# Al4As3P (P-43m): solving for the share of As replaced by Sb at a wanted volume per atom

For Al4As3P (P-43m), I searched for the share of As replaced by Sb that gives a volume per atom of 25.240 Å³ within 0.200 Å³, using PBEsol in VASP. Only 0, 33.3, 66.7 and 100 % can be run, and nothing in between.

Starting at 0 % gives 22.273 Å³.

Result of the first run is too low, and it was taken at the outermost setting. The search therefore continues on the only side left, with 66.7 %, giving 25.268 Å³.

The target was 25.240 Å³, and this result is within the tolerance, which ends the search.